A target formation energy among crystals that contain titanium

Among 8 crystals that contain titanium I want to find one with a formation energy of -3.3938 eV/atom, within 0.0700 eV/atom. The formation energy is computed with TM in VASP 6.6.1 for one candidate after another. Here is the mean nearest-neighbour distance of each candidate, as found in earlier calculations.

| candidate | structure | mean nearest-neighbour distance (Å) |
|---|---|---|
| HfTiO4 | I4_1md | 1.9779 |
| TiAl2Ni | P4/mmm | 2.5552 |
| TiNi | Pmma | 2.5280 |
| TiAl | Pmma | 2.7877 |
| Ti6Si2Ge | P-62m | 2.5842 |
| SrTiGaIr | F-43m | 2.8481 |
| TiGeO3 | cubic perovskite | 2.0934 |
| Ti7VC4 | R3m | 2.0633 |

Within crystals that contain titanium, earlier results point to a trend: the mean nearest-neighbour distance and the formation energy mostly increase together. I choose the next candidate with this in mind.

The first candidate is Ti7VC4. It gives -0.6902 eV/atom. Since the value lies above the target, I choose a crystal with a smaller mean nearest-neighbour distance. This is HfTiO4 (1.9779 Å), which gives -3.3449 eV/atom. This is near enough to -3.3938 eV/atom, and I take this crystal as the one sought.